Using GPAW 26.7.0 at the HSE06@PBE level, we calculate the minimum direct gap of 14 crystals of three elements one at a time until a value of 7.8 eV, within 0.2 eV, is found. The calculations employ structures relaxed in advance with PBE.

The table below lists the previously known mean atomic mass of each candidate.

```
candidate  structure  mean atomic mass (u)
YGa2N3          P3m1                    45
Li2ClF        P4/mmm                    17
BaZnSe2         P3m1                    90
Lu2In3N5        Immm                    76
SiPSe3        P2_1/c                    59
ZrSnO4         P-4m2                    46
Zr5SnN8        F-43m                    49
HfGe2N4           Pm                    54
Ga3InO6           R3                    42
RbAu2Br3        Cmcm                   120
CsAlBr4         Pnma                    80
ZnGa2O4       spinel                    38
Zr3HfO8           P1                    48
Cs2PdCl6       Fm-3m                    65
```

Previous results for crystals of three elements reveal an inverse correlation: those with a higher mean atomic mass mostly exhibit a smaller minimum direct gap. This informs the order of evaluation.

The search starts with Lu2In3N5, yielding 1.2 eV.

The result is below the target, so Li2ClF, with a lower mean atomic mass of 17 u, is calculated next and gives 7.9 eV.

With 7.9 eV, Li2ClF satisfies the target of 7.8 eV after two runs.